### The strain along [110] under uniaxial stress that gives ZnO (zinc blende) a chosen uniaxial stress

The uniaxial stress of ZnO (zinc blende) should come to -1.332 GPa, within 0.200 GPa. The strain along [110] under uniaxial stress that achieves this is sought with rigid-ion Morse in LAMMPS 22 Jul 2025. At -2.4, -1.2, +1.2 and +2.4 % a run is possible, and at no other setting.

Starting at +1.2 % yields 1.130 GPa. Because more stretching needs more tensile stress, a value that is too high calls for a move toward -2.4 %. There the result is -2.748 GPa. From the last two runs, a linear estimate gives roughly -1.1 %. -1.2 % is the nearest setting on offer, and it yields -1.294 GPa. Close enough to -1.332 GPa. The search stops after three runs.